At what pressure does the density of NbC (rock salt) reach 7.847 g/cm³, to within 0.005 g/cm³? Calculations with PBEsol in CP2K answer the question. The calculations can only be run at a fixed set of settings, however: 0, 1.5, 3 and 4.5 GPa.

Starting at 4.5 GPa, we obtain 7.917 g/cm³.

At this point the value is too high. It is well established that pressure raises the density, so 3 GPa is the sensible next step. It gives 7.882 g/cm³.

Drawing a straight line through the two most recent results puts the target near 1.5 GPa. We run at 1.5 GPa, the closest setting on offer, and get 7.846 g/cm³.

That lies within the tolerance, and no further runs are needed.